**Screening crystals of space group R-3 by maximum zone-centre phonon frequency without LO shift**

Search across 11 crystals of space group R-3. Target maximum zone-centre phonon frequency without LO shift: 781 cm⁻¹ ± 20 cm⁻¹. Each candidate is run with LDA in SIESTA. Mean nearest-neighbour distance of the candidates, from earlier calculations:

```
candidate	mean nearest-neighbour distance (Å)
AlGaS3	2.36
MgHfF6	1.95
Li2TaNbO6	1.96
Zr2TiSe6	2.59
LiBiO3	2.08
CdSnO3	2.09
LiNbO3	1.93
CdSiO3	1.86
AsTe3H	2.37
CdPbO3	2.17
AlGaSe3	2.51
```

Among crystals of space group R-3, earlier results link a larger mean nearest-neighbour distance to a lower maximum zone-centre phonon frequency without LO shift in most cases. The search uses this to pick the next candidate.

The first crystal calculated is MgHfF6, with a maximum zone-centre phonon frequency without LO shift of 708 cm⁻¹. The result is below target, so CdSiO3, with a smaller mean nearest-neighbour distance of 1.86 Å, is next. It gives 788 cm⁻¹. This crystal meets the target within tolerance. The search stops here.